Which of 13 crystals of three elements has a maximum zone-centre phonon frequency without LO shift of 1171 cm⁻¹, within 20 cm⁻¹? The maximum zone-centre phonon frequency without LO shift is calculated for one candidate at a time with PET-OMat-S in UPET. The mean atomic mass of each candidate is already known:

\begin{tabular}{lrr}
\hline
candidate & structure & mean atomic mass (u) \\
\hline
SrZrBi2 & R-3m & 149 \\
Si4Ge7Sn3 & R3m & 70 \\
TiAgPt2 & P4/mmm & 136 \\
NbW2Si6 & C222 & 70 \\
Fe5GeB2 & I4/mcm & 47 \\
VBO3 & R-3c & 22 \\
Sc4GaN5 & I4/m & 32 \\
TaGeC2 & R3m & 69 \\
Fe7NiB4 & Cmm2 & 41 \\
Fe2Ni3O5 & R-3m & 37 \\
LaInS3 & P3m1 & 70 \\
La2V2O7 & Fd-3m & 45 \\
Hf3WO8 & Cmmm & 71 \\
\hline
\end{tabular}

The choice is guided by earlier results for crystals of three elements, in which the maximum zone-centre phonon frequency without LO shift is mostly lower where the mean atomic mass is higher. For TaGeC2, the first candidate, the maximum zone-centre phonon frequency without LO shift comes out as 655 cm⁻¹. Too low, so the search turns to a lower mean atomic mass, choosing VBO3 (22 u), which gives 1182 cm⁻¹. It is thus the crystal sought, found after two runs.